Here is how I found the strain along [0001] under uniaxial stress at which AlGa5N6 (R3) has a transverse strain of -0.198 %, to within 0.020 %. All runs were done with PBEsol in VASP 6.6.1. The settings open to us are -1, -0.5, +0.5 and +1 %, and no other values can be run.

My starting point was -1 %, and the result there was 0.204 %. Since the value was too high and a crystal that is stretched in one direction usually shrinks across it, the sensible next step was +0.5 %. It gave -0.094 %. On a straight line through the previous two points the target falls at about +1.02 %. Taking the nearest setting, +1 %, gave -0.186 %. Since this lies within the tolerance, the search was complete after three runs.